Screening of films with (11-20) faces for a target electron affinity

Calculations with PBEsol in GPAW 26.7.0 were performed for one candidate at a time, to identify which of 11 films with (11-20) faces has an electron affinity of 4.513 eV within 0.040 eV.

For each candidate, the band gap is available from earlier calculations and is given in the following table.

| candidate | crystal structure | film | band gap (eV) |
|---|---|---|---|
| Cd2PCl(11-20) | R3m | 8.6 Å | 1.009 |
| Al3Sb2As(11-20) | P3m1 | 10.6 Å | 0.501 |
| GaInAs2(11-20) | R3m | 6.2 Å | 0.280 |
| Mg3Bi2(11-20) | P-3m1 | 4.7 Å | 0.972 |
| MnZnS2(11-20) | P3m1 | 5.8 Å | 0.385 |
| SnGeSiC(11-20) | R3m | 3.7 Å | 0.828 |
| InCuTeS(11-20) | R3m | 4.2 Å | 1.126 |
| Al3As2P(11-20) | P3m1 | 4.0 Å | 1.962 |
| InBiTe2(11-20) | R-3m | 4.5 Å | 0.334 |
| BeGeAs2(11-20) | R3m | 3.8 Å | 0.881 |
| Mg2AsI(11-20) | R3m | 4.4 Å | 1.906 |

The choice of candidates relied on earlier results for films with (11-20) faces, in which the electron affinity is mostly smaller where the band gap is larger.

The calculation for Al3As2P(11-20), taken first, yields 3.823 eV. This is below the target, so a crystal with a smaller band gap was chosen next: Mg3Bi2(11-20), whose band gap is 0.972 eV. It gives 3.587 eV. Contrary to the expected trend, the result for Mg3Bi2(11-20) is further from the target. The band gap is therefore not all that counts. Further candidates were calculated. To raise the result, a candidate with a smaller band gap was selected: GaInAs2(11-20), with 0.280 eV. It gives 4.708 eV. Connecting the last two results by a straight line gives a band gap of about 0.400 eV for the target. The next candidate, MnZnS2(11-20) (0.385 eV), gives 4.607 eV. A straight line through the last two results puts the target at a band gap of about 0.483 eV. Of the remaining candidates, Al3Sb2As(11-20) (0.501 eV) comes nearest and gives 4.487 eV. With this result within the tolerance, the search is complete. It required five runs.